### OsAsP (Pmn2_1): setting the mean nearest-neighbour distance by means of the pressure

The question is at which pressure the mean nearest-neighbour distance of OsAsP (Pmn2_1) reaches 2.346 Å, within 0.002 Å. Calculations with PBE in the unnamed plane-wave code provide the answer. Calculations are available only at 0, 2, 4, 6 and 8 GPa, so the search is confined to these settings.

The value obtained at 0 GPa, the starting point, is 2.361 Å.

Because pressure usually brings the atoms closer together, a result that is too high points to the side of the range where 2 GPa lies, and the run at that setting gave 2.353 Å.

From the last two runs, a linear estimate puts the target at roughly 3.8 GPa. The closest setting that can be used is 4 GPa, where the value is 2.345 Å.

That result falls within the tolerance, which brought the search to an end.